Objective: a lattice parameter a of 8.0398 Å ± 0.0030 Å for Co3O4 (Fd-3m), reached by adjusting the pressure. Method: PBE, run in VASP 6.6.1. No settings other than 0, 1.5, 3 and 4.5 GPa can be run.

The initial calculation is made at 0 GPa and returns 8.0941 Å. The result so far is too high, and pressure usually shortens the lattice parameters. On that basis the search continues with 1.5 GPa, which returns 8.0750 Å. By a linear estimate the target lies at about 4.3 GPa. The nearest setting, 4.5 GPa, is run next and gives 8.0388 Å. That meets the target of 8.0398 Å within the set tolerance, so no further runs are needed.